**Finding a crystal with a given band gap among crystals that contain selenium**

Among 12 crystals that contain selenium, we looked for one with a band gap of 2.6 eV, allowing 0.1 eV, and evaluated the candidates one by one with HSE06 in VASP. All structures were relaxed with PBEsol before these calculations. The mean atomic mass, already known for every candidate, is listed below.

```
candidate              mean atomic mass (u)
Ga2Tl2TeSeS2 (Pma2)                   102.4
GaInSeS (R3m)                          73.9
MgAl2Se4 (spinel)                      56.3
CsK3Se5S (P1)                          67.7
Cd3Te2Se (Imm2)                       111.9
MgCdTeSe (Pmm2)                        85.8
Hg3Te2Se (P3m1)                       156.0
NaNbSe2 (P6_3/mmc)                     68.5
Pb2SeS (Pmm2)                         131.4
ZrCdAu6Se6 (R3)                       132.8
GeSeS (I2_12_12_1)                     61.2
Na4AgAu3Te2Se2 (Fmm2)                 100.3
```

Among crystals that contain selenium, a higher mean atomic mass has mostly gone with a smaller band gap in earlier results, and this guides which candidate to try. The first candidate is Cd3Te2Se, whose band gap comes out as 1.4 eV. The value is below the target, and the next candidate therefore has a lower mean atomic mass. For NaNbSe2, with 68.5 u, the result is 1.0 eV. The outcome for NaNbSe2 runs against the rule of thumb, showing that the mean atomic mass does not account for everything. The search continued. Since the result is too low, we chose GeSeS, whose mean atomic mass is lower at 61.2 u, and obtained 2.6 eV. The target, 2.6 eV, is thus matched within the tolerance, and the search ends with this crystal after three runs.